Which of 8 crystals that contain silver has a net spin moment per atom of 1.23 μB, within 0.03 μB? To answer this, we calculate the net spin moment per atom with PBEsol in ABINIT 10.8.3, one candidate at a time. Each candidate's density of states near the Fermi level has been calculated before, and the values are summarised below.

| candidate | DOS within 0.2 eV of the Fermi level (states/eV per atom) |
|---|---|
| Mn2GaAgTe4 (I-42m) | 0.2 |
| Ag6Mo (Fm-3m) | 0.5 |
| MnAg2Sn (Heusler) | 0.3 |
| TiAgPt2 (P4/mmm) | 1.1 |
| CoAgAu2 (C2/m) | 1.0 |
| Ag3Ru (Cmmm) | 0.8 |
| TiAg (CsCl type) | 0.9 |
| CoAg3 (Cmmm) | 0.8 |

Among crystals that contain silver, earlier results show a general pattern: where the density of states near the Fermi level is higher, the net spin moment per atom is mostly smaller. This helps guide the search. First we calculate TiAg and obtain 0.49 μB. As the value falls short of the target, a crystal with a lower density of states near the Fermi level is chosen next. This is MnAg2Sn, at 0.3 states/eV per atom, and the result is 1.03 μB. Below the target: a lower density of states near the Fermi level is needed, and Mn2GaAgTe4, at 0.2 states/eV per atom, gives 1.23 μB. This matches the target within the tolerance, so this crystal is the one we were looking for.